Sr2SnS4 (Ama2): the strain along [100] under uniaxial stress that gives a chosen volume per atom

At which strain along [100] under uniaxial stress does the volume per atom of Sr2SnS4 (Ama2) come to 26.33 Å³? The tolerance is 0.02 Å³. Runs are done with PBEsol in VASP. Calculations can be done for -2, -1, 0, +1 and +2 % and for no other settings.

At -2 %, the first calculation gives 26.10 Å³.

Current value: too low. Since stretching a crystal usually gives it more volume, the search moves toward -1 %. The run at -1 % gives 26.16 Å³.

The last two points on a straight line give about +1.8 % for the target. The run goes to +2 %, the nearest option, and gives 26.44 Å³.

By a straight line through the last two results, the target lies near +0.8 %. +1 % is the closest setting available. It yields 26.33 Å³.

This is close enough. The search is complete after four runs.